Target: a surface energy of 4.136 J/m² for TiB2 (P6/mmm), within 0.004 J/m². Setting varied: thickness of a film with (11-20) faces. Each run is calculated with r2SCAN in the unnamed plane-wave code. Only the settings 6, 7.5, 9.1 and 10.6 Å are supported for runs.

The initial run is made at 9.1 Å and gives 4.193 J/m².

With one result too high and no direction known, the next run goes to 6 Å. It gives 4.135 J/m². That lies within the tolerance, which ends the search.